At what biaxial strain in the (001) plane does the minimum optical phonon frequency of KMgF3 (cubic perovskite) reach 127.16 cm⁻¹, within 1.00 cm⁻¹? This is determined by calculations with PBEsol in VASP. Only the settings 0, +1, +2 and +3 % are available for runs.

Starting at +1 %, the result is 141.01 cm⁻¹. This is too high. One run does not show which direction to take, so a second run is made at +2 %. It gives 134.20 cm⁻¹. Drawing a straight line through the last two results places the target at about +3.0 %. The run is made at +3 %, the nearest setting, and gives 127.42 cm⁻¹. The target is 127.16 cm⁻¹, and this result falls within the tolerance. The search ends after three runs.